For TiCoAs (half-Heusler), the pressure is sought at which the lattice parameter a comes to 5.535 Å within 0.005 Å. The runs use r2SCAN+rVV10 in VASP. Calculations are available only at the following settings: 0, 2.5, 5 and 10 GPa.

The run at 0 GPa comes first and gives 5.558 Å.
The value so far is too high. Since pressure usually shortens the lattice parameters, the next run uses 2.5 GPa, which gives 5.533 Å.
The result meets the target of 5.535 Å within the tolerance, so no further run is needed. The search took two runs.